Which shear strain between [1-100] and [0001] gives Si6GeC5 (P31m) a band gap of 1.799 eV, within 0.005 eV? Runs with r2SCAN in the unnamed code settle the question. Calculations are available only at the following settings: 0, +1.5, +3 and +4.5 %.

At 0 %, the first run yields 1.861 eV. Because the first setting lay at the limit of the range and the value came out too high, only one side is left to search. The run at +1.5 % gives 1.834 eV.

A linear estimate from the last two runs points to about +3.4 %. The closest setting available is +3 %, which gives 1.801 eV. The target of 1.799 eV is thus met within the tolerance, and the search stops here.